Which of 11 crystals of space group R-3m reaches a minimum optical phonon frequency of 51 cm⁻¹ within 3 cm⁻¹? We answer this by calculating each candidate in turn with LDA in SIESTA. The known mean atomic mass of all candidates appears in the table below.

| candidate | mean atomic mass (u) |
|---|---|
| CaAs2C | 50.48 |
| InPbTe | 149.87 |
| ScInN2 | 46.95 |
| GeBi2Te4 | 143.00 |
| Sb2TeSe2 | 105.81 |
| TaTe2 | 145.38 |
| MgCdS2 | 50.21 |
| SrSi2 | 47.93 |
| TlBiSe2 | 142.83 |
| GaS | 50.89 |
| AuIrTe2 | 161.10 |

Earlier results for crystals of space group R-3m show that those with a higher mean atomic mass mostly have a lower minimum optical phonon frequency. This guides the choice of candidates.

The search starts with GeBi2Te4 and yields 35 cm⁻¹. Too low. The next candidate, Sb2TeSe2, has a lower mean atomic mass (105.81 u) and yields 64 cm⁻¹. Too high. The next candidate, TlBiSe2, has a higher mean atomic mass (142.83 u) and yields 51 cm⁻¹. This crystal is the one the search looks for, so it ends here.